Exercise: a search through crystals that contain chromium for a chosen minimum direct gap

Here we search for a minimum direct gap of 2.03 eV, within 0.10 eV, among 13 crystals that contain chromium. Candidates are calculated one at a time with r2SCAN in VASP 6.6.1.

From earlier calculations we already know the mean nearest-neighbour distance of every candidate. Here they are:

| candidate | mean nearest-neighbour distance (Å) |
|---|---|
| Na2CrO4 (Cmcm) | 1.84 |
| LaCrS3 (R-3c) | 2.49 |
| LaCrO3 (R-3c) | 2.06 |
| Cr4Se3S3 (R3) | 2.44 |
| MgCrO4 (I4_1/amd) | 1.72 |
| K3NaCr2O8 (P-3m1) | 1.92 |
| CrMoO6 (Amm2) | 1.69 |
| CrWO6 (P2_1) | 1.71 |
| LaCrSe3 (R-3c) | 2.62 |
| CrGeO3 (R-3) | 1.84 |
| CrW3O12 (Cm) | 1.76 |
| Sr2CrN3 (P-1) | 2.05 |
| Li2CrO4 (Cmcm) | 1.75 |

For crystals that contain chromium, a larger mean nearest-neighbour distance mostly goes with a smaller minimum direct gap, according to earlier results. This helps us decide which candidate to try.

Starting with CrMoO6, we get a minimum direct gap of 2.15 eV.

Since we are above the target, we move to a larger mean nearest-neighbour distance and try MgCrO4, with a mean nearest-neighbour distance of 1.72 Å. This gives 2.09 eV.

This lies within the tolerance of the target, so we have found our crystal.